Which share of Si replaced by Ge brings Si (I4/mmm) to the target volume per atom?

We want the share of Si replaced by Ge that brings the volume per atom of Si (I4/mmm) to 24.22 Å³, allowing 0.20 Å³ either way. Calculations with PBEsol in GPAW 26.7.0 settle this. The workflow supports runs at 0, 25, 62.5, 87.5 and 100 % and at no other settings.

We start at 25 %, which gives 21.95 Å³. We are below the target but do not yet know which way to go, so we also run at 87.5 %. That gives 23.90 Å³. Following a straight line through the last two runs, the target falls at about 98 %. So the next run is at 100 %, the nearest available setting, giving 24.35 Å³. This meets the target of 24.22 Å³ within the tolerance, so no further runs are needed.